Among 11 crystals that contain rhenium, I looked for one with a density of states near the Fermi level of 0.547 states/eV per atom, within 0.020 states/eV per atom, calculating the density of states near the Fermi level with PBE in SIESTA for one candidate at a time. Below is the mean atomic mass of every candidate, which did not need to be calculated:

| candidate | structure | mean atomic mass (u) |
|---|---|---|
| ReMoP2 | P-3m1 | 86.03 |
| Sr2MgReS6 | Fm-3m | 57.81 |
| SrCaRe2Bi4 | P4mm | 167.00 |
| Zr2V2ReW | C2/m | 109.06 |
| Zr2Nb2ReW | C2/m | 123.05 |
| FeReS4 | P2/m | 61.72 |
| YRe2SiC | Cmcm | 100.28 |
| TaVRe | Imma | 139.37 |
| Be4GaRe | F-43m | 48.66 |
| ReMoB2 | I4_1md | 75.95 |
| CrRe2 | P-3m1 | 141.47 |

Among crystals that contain rhenium, a higher mean atomic mass has mostly gone together with a higher density of states near the Fermi level in earlier results, and this guided the search.

The first candidate was Sr2MgReS6, for which the density of states near the Fermi level came out as 0.677 states/eV per atom.

This value is too high. A lower mean atomic mass was called for, so I chose Be4GaRe, at 48.66 u, which gave 0.544 states/eV per atom.

That result identifies the crystal I was looking for, and no further candidates were examined.